## A search among point defects in crystals that contain aluminium for a given maximum gap near the Fermi level

The search covers 10 point defects in crystals that contain aluminium. The goal is a maximum gap near the Fermi level of 0.66 eV, within 0.07 eV. Each candidate is calculated in turn with r2SCAN in VASP.

For each candidate, the distance to the site's neighbours is already known from earlier calculations. The values follow.

```
candidate    crystal structure                      defect  mean distance to neighbours (Å)
Al4GaInAs6                C222  Sn-doped, cell of 24 atoms                            2.628
Al3Ga4As7                  R3m   P-doped, cell of 42 atoms                            2.386
AlGa5N6                     R3  As-doped, cell of 48 atoms                            2.261
Al2In2Sb3As               Pmm2                    12.5% Ti                            2.735
AlIn3As2P2                Cmm2  Sn-doped, cell of 32 atoms                            2.704
Al3As2P                     Cm  Mg-doped, cell of 36 atoms                            2.536
AlInP2                   P-4m2  Ge-doped, cell of 32 atoms                            2.441
Al2GaInSb4                  Cm  Pb-doped, cell of 32 atoms                            2.945
Al5Sb2P3                 I-4m2                      20% Zn                            2.404
YAlO3                      R32  Hf-doped, cell of 40 atoms                            2.139
```

Earlier results on point defects in crystals that contain aluminium give a trend. Where the distance to the site's neighbours is larger, the maximum gap near the Fermi level is mostly smaller. The choice of candidate follows it.

1. The search starts with As-doped AlGa5N6, whose maximum gap near the Fermi level is 2.18 eV.
2. That is too high. The next candidate has a larger distance to the site's neighbours. It is Sn-doped Al4GaInAs6, at 2.628 Å, and it gives 0.87 eV.
3. A straight line through the last two results puts the target at a distance to the site's neighbours of about 2.687 Å. Of the candidates left, Sn-doped AlIn3As2P2 is closest, at 2.704 Å. It gives 0.66 eV.

Its value meets the target of 0.66 eV. This is the crystal that was looked for.